**Which value of the pressure gives AgCNO (Cmcm) the wanted change in volume per atom**

At which pressure does the change in volume per atom of AgCNO (Cmcm) come to -11.387 %, within 0.500 %? We answered this with r2SCAN+D3(BJ) calculations in VASP 6.6.1. Only 2, 4, 6 and 8 GPa are available as settings for the runs.

We started at 2 GPa. This gives -7.268 %. Since the first run used an extreme setting and came out too high, the search could only continue in one direction. 6 GPa was next and gave -14.571 %. A straight line through the last two runs points to about 4.3 GPa. The run at 4 GPa, the nearest setting, gives -11.477 %. The search stops here, since the result matches -11.387 % within the tolerance.